## Finding a target net spin moment per atom among crystals that contain palladium

Using revPBE in GPAW, we calculate the net spin moment per atom of 10 crystals that contain palladium one by one until a value of 0.58 μB, within 0.06 μB, is found. The atomic positions and cell shapes had already been relaxed with PBEsol before the present calculations.

For each candidate, the density of states near the Fermi level is already known from earlier calculations, and we list it below.

```
candidate          DOS within 0.2 eV of the Fermi level (states/eV per atom)
NiPd (P-3m1)                                                            1.90
MnPd (P4/mmm)                                                           0.41
Co3Pd (P-6m2)                                                           0.96
FePd3 (P4/mmm)                                                          0.75
MnFeNi3Pd3 (Pmm2)                                                       0.69
FePd (P4/mmm)                                                           0.62
Fe3Pd (P-6m2)                                                           1.23
Ni3Pd (P-6m2)                                                           2.00
FeCoNiPd (Pmmm)                                                         0.66
FePd (CsCl type)                                                        1.36
```

Among crystals that contain palladium, a higher density of states near the Fermi level mostly goes with a smaller net spin moment per atom, as earlier results show. This tells us which candidates to try first.

Our first calculation is for FeCoNiPd, and the result is 1.38 μB.

Too high. Following the rule of thumb, we move to a higher density of states near the Fermi level and calculate FePd (CsCl type) (1.36 states/eV per atom), which gives 1.69 μB.

Contrary to the rule of thumb, FePd (CsCl type) takes us further from the target. The density of states near the Fermi level evidently does not decide the matter alone, and we continue. Since the value is too high, we choose Ni3Pd, which has a higher density of states near the Fermi level of 2.00 states/eV per atom. The calculation yields 0.57 μB.

This crystal therefore meets the target of 0.58 μB within the tolerance, and the search ends after three runs.